### A target shear modulus among elemental crystals

I wanted to find which of 9 elemental crystals has a shear modulus of 159.35 GPa, within 6.00 GPa, calculating the shear modulus for one candidate at a time with WC in GPAW 26.7.0. From earlier calculations I already have the mean nearest-neighbour distance for every candidate, as shown in the following table.

| candidate | structure | mean nearest-neighbour distance (Å) |
|---|---|---|
| C | diamond | 1.540 |
| Ba | bcc | 4.227 |
| Ni | fcc | 2.455 |
| Sc | fcc | 3.218 |
| Na | bcc | 3.633 |
| W | bcc | 2.737 |
| Sn | diamond | 2.827 |
| Nb | bcc | 2.834 |
| Ti | fcc | 2.866 |

To choose among the candidates, I rely on earlier results for elemental crystals, which show that those with a larger mean nearest-neighbour distance mostly have a lower shear modulus.

Starting candidate: Sn, result 21.79 GPa. To bring the value up, I picked W, with a smaller mean nearest-neighbour distance (2.737 Å), and got 155.60 GPa. That matches the target of 159.35 GPa within the tolerance, so this is the crystal I was after.